For HfSi3Ge2N8 (C2), we look for the biaxial strain in the (001) plane that brings the mean nearest-neighbour distance to 1.753 Å, allowing a tolerance of 0.001 Å. Each run is an r2SCAN calculation in VASP 6.6.1. We are restricted here to a fixed set of settings, namely -3, -2, -1 and 0 %.

We begin at 0 %, which gives 1.765 Å. We know that stretching a crystal usually moves its atoms apart. With the current value too high, this points to −1 % as the next setting, and the run there gives 1.759 Å.

Fitting a straight line to the last two points, we expect the target at roughly −2.0 %. The closest available choice, −2 %, yields 1.753 Å. This value is close enough to the target, so the search is finished.